This search went through 10 crystals of space group P4/nmm to find one with a net spin moment per atom of 0.794 μB, within 0.030 μB, with the net spin moment per atom obtained for each candidate in turn from PBE calculations in VASP. The calculations started from crystal structures that had been relaxed with PBEsol. For each candidate, the density of states near the Fermi level was available from previous calculations. These values are listed here.

| candidate | DOS within 0.2 eV of the Fermi level (states/eV per atom) |
|---|---|
| ZrRuN | 0.850 |
| MnAlGe | 0.513 |
| BaCoS2 | 0.685 |
| LaCrBiO | 0.507 |
| YCrAsS | 0.250 |
| LaCrSbO | 0.412 |
| VMnAs | 1.078 |
| Mn2Sb | 0.905 |
| LaCrAsS | 0.228 |
| LuCrAsS | 0.263 |

Among crystals of space group P4/nmm, earlier results indicated that the net spin moment per atom was mostly larger where the density of states near the Fermi level was higher. The search was guided by this.

First, LaCrAsS was calculated, giving a net spin moment per atom of 0.000 μB. That was too low, so a crystal with a higher density of states near the Fermi level came next: BaCoS2, whose density of states near the Fermi level was 0.685 states/eV per atom. It gave 0.040 μB. Because the last result was too low, VMnAs, with a higher density of states near the Fermi level of 1.078 states/eV per atom, was calculated next and gave 0.778 μB. That result matched 0.794 μB within the tolerance, so the search stopped after three runs.